We determine the biaxial strain in the (0001) plane at which the volume per atom of NbFeS4 (P-6m2) reaches 17.60 Å³ within 0.04 Å³, using PBE+D3(BJ) calculations in GPAW. Within this study, simulations are restricted to -1.5, -0.75, 0, +0.75 and +1.5 %.

Initially, at 0 %, the value is 17.17 Å³.
Because stretching a crystal usually gives it more volume, a result that is too low points to +0.75 % as the next setting. This run gives 17.38 Å³.
Following a straight line through the latest pair of runs points to roughly +1.54 %. The calculation at +1.5 % returns 17.58 Å³.
Since this matches the target of 17.60 Å³ within the tolerance, no further runs are needed.